# Finding the pressure that gives Cu2HgSiS4 (I-42m) a chosen density

Our task is to find the pressure at which Cu2HgSiS4 (I-42m) has a density of 5.47 g/cm³, within 0.02 g/cm³. Calculations with OFR2, run in VASP, will answer it. Only the settings 0, 2, 4, 6 and 8 GPa are open to calculation, and no values in between can be tried.

Our first calculation is made at 0 GPa. It gives 5.30 g/cm³.

So far the value is too low. Physics gives a clear hint here: pressure raises the density. Following that hint, we move to 2 GPa and obtain 5.42 g/cm³.

The result has moved towards the target without reaching it, so we go further, to 4 GPa, and find 5.53 g/cm³.

No available setting meets the tolerance. The neighbours 2 GPa and 4 GPa bracket 5.47 g/cm³, yet both miss it by too much. The best we can offer is 2 GPa, which gives 5.42 g/cm³. Interpolating linearly between them puts the target at roughly 2.9 GPa.